It was to be determined which of 8 crystals that contain silicon has a band gap of 4.514 eV within 0.200 eV. Candidates were calculated one after the other using the unnamed code at the HSE06 level. The calculations were based on structures relaxed in advance with r2SCAN.

The mean atomic mass was available for every candidate in advance and is tabulated below.

| candidate | structure | mean atomic mass (u) |
|---|---|---|
| MgSiAs2 | I-42d | 50.6 |
| SiGe3O8 | Pmmm | 31.2 |
| Hf3TaSiGe | Aem2 | 136.2 |
| SiSn3 | Fmm2 | 96.1 |
| SiSn | zinc blende | 73.4 |
| TiMo2SiC4 | P3m1 | 39.5 |
| TiSi3O8 | P-4m2 | 21.7 |
| Si7Sn | Amm2 | 39.4 |

The selection is guided by earlier results for crystals that contain silicon, in which a higher mean atomic mass mostly went with a smaller band gap. SiSn was calculated first, yielding a band gap of 1.091 eV. The value falls short of the target. Accordingly, TiSi3O8, whose mean atomic mass is lower at 21.7 u, was calculated next and yielded 6.032 eV. Drawing a straight line through the previous two results pointed to a mean atomic mass of about 37.6 u. Among those left, Si7Sn (39.4 u) was closest. Its result was 0.713 eV. A linear estimate from the last two results placed the target at a mean atomic mass of about 26.8 u. The nearest candidate left was SiGe3O8 (31.2 u), which gave 4.415 eV. The search was concluded with SiGe3O8, whose value of 4.415 eV meets the target of 4.514 eV. Altogether, four runs were needed.